Our question is at what biaxial strain in the (0001) plane the basal-plane lattice thermal conductivity at 300 K of AlN (wurtzite) reaches 338 W/(m K), allowing a tolerance of 3 W/(m K). To answer it, we run calculations with PBEsol in Quantum ESPRESSO. Only -2.25, -1.5, -0.75 and 0 % are available as settings for the runs, and any answer must be chosen from among them.

To get started, we calculate at -2.25 % and obtain 377 W/(m K). Since the first run sat at the edge of the available settings and its value was too high, all remaining candidates lie on one side. Of these, -1.5 % comes next, and it gives 358 W/(m K). The last two runs define a straight line that crosses the target at around -0.71 %. At -0.75 %, the closest setting to that, the result is 338 W/(m K). That result is close enough to the target, 338 W/(m K), and the search ends after three runs.